A wanted band gap among crystals that contain gallium: work so far

My aim is a crystal among 13 crystals that contain gallium with a band gap of 0.77 eV, give or take 0.06 eV. I run HSE06@PBE calculations in GPAW 26.7.0 for one candidate after another. For the structures I used geometries previously relaxed with PBE+D3(BJ). Here is the mean atomic mass of every candidate, known in advance.

```
candidate             mean atomic mass (u)
AlGaIn4Se3S3 (Cm)                    74.09
Ga8SeS7 (P3m1)                       53.82
GaIn3Te4 (Cm)                       115.57
Ga2SeS (P6_3mc)                      62.62
GaIn3Se3S (Pm)                       85.39
Al2Ga2In4Se5S3 (Pm)                  71.48
GaIn3Te2Se2 (P3m1)                  103.42
Ga8Te3Se3S2 (Pm)                     77.60
Al5GaTl6Se9S3 (P31m)                 93.24
GaS (P6_3mc)                         50.89
GaIn5Se6 (Cm)                        93.14
Ga2Te2ICl (P2/m)                     92.83
Ga4In4Se7S (P3m1)                    82.69
```

Earlier results for crystals that contain gallium indicate that the band gap tends to be smaller when the mean atomic mass is higher, so I chose candidates with this in mind.

The first calculation, for Ga4In4Se7S, gives 1.11 eV. Above target, so the next candidate is Ga2Te2ICl, with a higher mean atomic mass of 92.83 u. It gives 2.30 eV. Against the rule of thumb, Ga2Te2ICl took the result further from the target. The mean atomic mass is clearly not the only factor, and the search goes on. Since the result is too high, I moved to GaIn3Te4, whose mean atomic mass is higher at 115.57 u. The result is 0.22 eV. A straight line through the last two results puts the target at a mean atomic mass of about 109.56 u. Of the remaining candidates, GaIn3Te2Se2 comes nearest (103.42 u), and it gives 0.80 eV. This crystal meets the target of 0.77 eV, and I stopped the search here.